The in-plane stress of PbTiO3 (Amm2) depends on the biaxial strain in the (001) plane. We seek the setting that gives 2.5 GPa, within 0.6 GPa, using calculations with PBE in Quantum ESPRESSO 7.5. Runs may be carried out at -2, -1, +1 and +2 %, and at no other settings.

A first calculation at -1 % gives a value of -3.0 GPa. As the value found so far is too low and more stretching needs more tensile stress, the search continues with +1 %. The result at this setting is 2.8 GPa.

This lies within the tolerance of the target, and the search ends here after two runs. If the value is taken to vary linearly between the runs, the target of 2.5 GPa itself corresponds to about +0.90 %.